The aim was to find the biaxial strain in the (001) plane that brings the density of Si5SnC6 (Cm) to 4.08 g/cm³, within 0.01 g/cm³. The calculations used PBEsol in GPAW. Calculations are available only at -3.6, -2.4, -1.2 and 0 %.

The initial run at −2.4 % resulted in 4.23 g/cm³.

So far the result is too high. It is known that stretching a crystal usually lowers its density. The search therefore moves to −1.2 %. There the value is 4.16 g/cm³.

The last two runs define a straight line that meets the target at roughly +0.2 %. The nearest setting we could use was 0 %, and it gave 4.08 g/cm³.

This lies within the tolerance of the target value. No further runs are needed.